# A search among crystals that contain tellurium for a target effective hole mass

Which of 10 crystals that contain tellurium has an effective hole mass of 0.250 mₑ, within a tolerance of 0.020 mₑ? To answer this, the effective hole mass of individual candidates is calculated in turn with PBEsol in Quantum ESPRESSO. For each candidate, the band gap has been determined in previous calculations, as summarised in the table below.

| candidate | structure | band gap (eV) |
|---|---|---|
| Zn3Te2S | P3m1 | 0.35 |
| SrMgTeSe | R3m | 1.81 |
| LiAlTe2 | R3m | 0.35 |
| Ca3Te2Se | P-6m2 | 1.44 |
| Mg3Zn2CdTe6 | Cm | 1.32 |
| Na2TeO3 | P321 | 2.96 |
| Mg2CdHgTe4 | Cm | 0.93 |
| AlInCu2Te4 | I-4 | 0.54 |
| BaLiTeF | P4/nmm | 2.53 |
| LiYTe2 | R-3m | 0.70 |

In selecting candidates, use is made of the observation, based on earlier results for crystals that contain tellurium, that a larger band gap is mostly associated with a larger effective hole mass.

The search begins with BaLiTeF, for which the calculation gives 0.627 mₑ.

To lower the result, a candidate with a smaller band gap is selected, namely SrMgTeSe (1.81 eV). It yields 0.400 mₑ.

A linear estimate from the last two results puts the target near a band gap of 1.33 eV. The closest remaining candidate is Mg3Zn2CdTe6 (1.32 eV), which yields 0.251 mₑ.

As this value is within the tolerance of the target, the search is concluded, and this crystal is the one sought.